# Finding a target minimum optical phonon frequency among crystals that contain phosphorus

Question: which of 11 crystals that contain phosphorus has a minimum optical phonon frequency of 20.07 cm⁻¹, within 5.00 cm⁻¹? Method: PBEsol in the unnamed code, one candidate per run. Each candidate is listed below with its mean atomic mass, which is already known.

| candidate | mean atomic mass (u) |
|---|---|
| B4PN3 (P-43m) | 14.5 |
| SrCaCu2P2 (P-3m1) | 52.8 |
| Al3Sb5As4P4 (P1) | 69.6 |
| Al4SbAs2P (P3m1) | 51.3 |
| TaNbP2 (Pc) | 84.0 |
| In5Sb2P3 (Imm2) | 91.1 |
| In7Sb2As4P (R3m) | 98.4 |
| In2SbP (P-4m2) | 95.6 |
| In3Bi2P (P3m1) | 132.2 |
| In4AsP3 (P3m1) | 78.4 |
| InHgPSe (R3m) | 106.3 |

The choice is guided by earlier results for crystals that contain phosphorus. In these, a higher mean atomic mass mostly comes with a lower minimum optical phonon frequency. Starting with Al3Sb5As4P4 gives 41.10 cm⁻¹. Too high. In4AsP3 is chosen next for its higher mean atomic mass of 78.4 u. The result is 37.73 cm⁻¹. Linear estimate from the last two results: mean atomic mass of about 124.5 u. Nearest remaining candidate: In3Bi2P, at 132.2 u. Result: 20.75 cm⁻¹. This crystal is the one sought. The search ends.